At which biaxial strain in the (010) plane does the volume per atom of NbBiTe4 (Imma) reach 34.782 Å³, within 0.030 Å³? We answer this with r2SCAN calculations in VASP 6.6.1. Calculations can be done at -1, -0.5, 0, +0.5 and +1 % only, which sets the resolution of the answer.

The first run, at +1 %, gives 34.948 Å³. Setting 0 % is tried next and gives 34.657 Å³. The choice follows from the last result being too high, since stretching a crystal usually gives it more volume.

A linear estimate from the last two runs puts the target near +0.43 %. We run at +0.5 %, the closest available setting, and obtain 34.797 Å³. That meets the target of 34.782 Å³ within the tolerance. The search ends after three runs.